Calculations with PBEsol in VASP 6.6.1 are used to find at which biaxial strain in the (0001) plane the band gap of Ga5As4P (R3m) comes to 0.50 eV, within 0.01 eV. The available settings are 0, +0.5, +1 and +1.5 %. No other settings can be run.

At +1.5 %, the first run gives 0.41 eV. The search started at an end of the range. That result is too low. The remaining settings all lie on one side. We run +1 % next and obtain 0.49 eV. The target is met within the tolerance, and the search is complete.